The task is to find the strain along [111] under uniaxial stress at which the uniaxial stress of CdTe (zinc blende) reaches -0.34 GPa, within 0.05 GPa. Calculations with PBEsol in VASP answer this. Calculations are available only at -1, -0.5, +0.5 and +1 %.

At -1 %, the first run gives -0.50 GPa. A result that is too low calls for a change of setting. The change is chosen because more stretching needs more tensile stress. -0.5 % is taken next. It yields -0.25 GPa. Between -1 % and -0.5 % there is no further setting. Their results enclose the target of -0.34 GPa. Neither lies within the tolerance. -0.5 % is closest, with -0.25 GPa. The target would be reached at about -0.68 % on a straight line.